This search determines the pressure that brings the lattice parameter a of TiIr3 (Cu3Au type) to 3.858 Å, within 0.002 Å. Calculations use PET-OMat-S and are performed in UPET. Runs are available only at the following settings: 0, 2, 4, 6 and 8 GPa.

The initial calculation at 0 GPa yields 3.875 Å.

As pressure usually shortens the lattice parameters, a value that is too high indicates on which side to continue. The next run uses 4 GPa and yields 3.858 Å. The tolerance is met. No further runs are made.